# Matching a target formation energy among crystals that contain barium

To identify which of 14 crystals that contain barium has a formation energy of -2.692 eV/atom within 0.100 eV/atom, we calculate the candidates one at a time with PBE in the unnamed code. For every candidate, the mean atomic mass is already known and appears in the following table.

| candidate | structure | mean atomic mass (u) |
|---|---|---|
| BaCaCd4Sb4 | P2/m | 111 |
| Ba3Zr2S7 | I4/mmm | 68 |
| Ba2SrZr3O9 | Cmmm | 52 |
| BaSrHfSnO6 | Pmmm | 62 |
| Ba2TiPbO6 | Amm2 | 63 |
| BaCaZr2O6 | P4/mmm | 46 |
| Ba3Zr2HfO9 | P4/mmm | 61 |
| Ba3Ti2SnO9 | P4/mmm | 51 |
| BaNaLaTeO6 | F-43m | 52 |
| BaHfTi2O6 | R32 | 51 |
| BaPI | Cc | 98 |
| BaSnS3 | P6_3/mmc | 70 |
| Ba2H3Se6N | P-62m | 64 |
| BaNaCuO2 | C2/c | 51 |

Among crystals that contain barium, a higher mean atomic mass mostly goes with a higher formation energy in earlier results. We use this trend to choose the next candidate. The search begins with BaCaCd4Sb4, which yields -0.505 eV/atom. The value exceeds the target, and we choose BaSnS3, whose mean atomic mass is lower at 70 u. It gives -1.035 eV/atom. Since the result is too high, the next candidate has a lower mean atomic mass. For BaCaZr2O6 (46 u), we obtain -3.201 eV/atom. This is too low, so we turn to a crystal with a higher mean atomic mass: Ba2SrZr3O9, with 52 u, gives -3.269 eV/atom. The result for Ba2SrZr3O9 moves away from the target, against the rule of thumb, so mean atomic mass alone does not determine the outcome. We continue the search. Since the result is too low, the next candidate has a higher mean atomic mass. For BaSrHfSnO6 (62 u), we obtain -2.747 eV/atom. This crystal therefore matches the target of -2.692 eV/atom, and the search stops after five runs.